In this section I try to find which of 12 sulfur-doped crystals has a change in volume per atom of 1.901 % to within 0.200 %, calculating the change in volume per atom of one candidate after another with SevenNet-l3i5 in SevenNet. The distance to the site's neighbours of each candidate is already known from earlier calculations and is listed in the table below.

| candidate | crystal structure | defect | mean distance to neighbours (Å) |
|---|---|---|---|
| Ti2CN | R-3m | S-doped, cell of 28 atoms | 2.3130 |
| Mg2AlAgTe4 | I-42m | S-doped, cell of 40 atoms | 2.5252 |
| BaTe | rock salt | S-doped, cell of 32 atoms | 3.3507 |
| Ga2InAsP2 | P3m1 | S-doped, cell of 24 atoms | 2.5411 |
| Al3AsN2 | Imm2 | S-doped, cell of 30 atoms | 2.3890 |
| ScAl2N3 | P-3m1 | S-doped, cell of 36 atoms | 2.3478 |
| Si5GeN8 | I-4 | S-doped, cell of 28 atoms | 2.1469 |
| Fe2B | I4/mcm | S-doped, cell of 24 atoms | 2.2091 |
| Na9Sb2P | Immm | S-doped, cell of 24 atoms | 3.4547 |
| HfGe5N8 | Pm | S-doped, cell of 28 atoms | 2.2534 |
| GaN | wurtzite | S-doped, cell of 36 atoms | 2.2503 |
| K3Li3AsP | R3m | S-doped, cell of 32 atoms | 2.2839 |

The choice of candidates was guided by earlier results for sulfur-doped crystals, which show that those with a larger distance to the site's neighbours mostly have a smaller change in volume per atom.

Starting with S-doped Si5GeN8, the change in volume per atom comes out as 4.758 %. As this is too high, a crystal with a larger distance to the site's neighbours was needed, so S-doped Ga2InAsP2 (distance to the site's neighbours of 2.5411 Å) came next and gave 0.641 %. From a linear estimate based on the last two results, the target lies at a distance to the site's neighbours of about 2.4205 Å. I therefore chose S-doped Al3AsN2, the nearest remaining candidate with 2.3890 Å, which gives −0.451 %. This does not fit the rule of thumb, since the result for S-doped Al3AsN2 is further from the target, which means that more than the distance to the site's neighbours is involved, and the search continues. Because the last result is too low, S-doped Fe2B was taken next, as its distance to the site's neighbours of 2.2091 Å is smaller, and the calculation gives 1.899 %. As this falls within the allowed deviation from 1.901 %, this crystal is the one that was sought, and the search stopped here.